Which of 11 crystals that contain copper has a density of 8.0 g/cm³, within 0.2 g/cm³? We calculate the density one candidate at a time with LDA in GPAW 26.7.0. Each candidate comes with a known mean atomic mass, listed below.

```
candidate	mean atomic mass (u)
Al2CuIr (P4/mmm)	77.43
NiCu (R-3m)	61.12
HfAlCu2 (Heusler)	83.14
In2Cu3Ag3 (Pmm2)	92.99
NaCu2 (cubic Laves)	50.03
AlCuS2 (I-42d)	38.66
Cu2AgSn (P-6m2)	88.42
AlCuPt (half-Heusler)	95.20
Al5CuSe8 (F-43m)	59.30
CoCu2 (fluorite)	62.01
Al2CuAg (P-6m2)	56.34
```

To choose candidates, we use a trend from earlier results: among crystals that contain copper, a higher mean atomic mass mostly comes with a higher density.

The search begins with AlCuPt and obtains 10.6 g/cm³. Since the value is too high, we choose Al2CuIr, with a lower mean atomic mass of 77.43 u, and obtain 10.0 g/cm³. Too high, so we turn to a lower mean atomic mass and pick CoCu2 (62.01 u). The result is 8.1 g/cm³. That matches the target 8.0 g/cm³ within the tolerance, and the search stops at this crystal after three runs.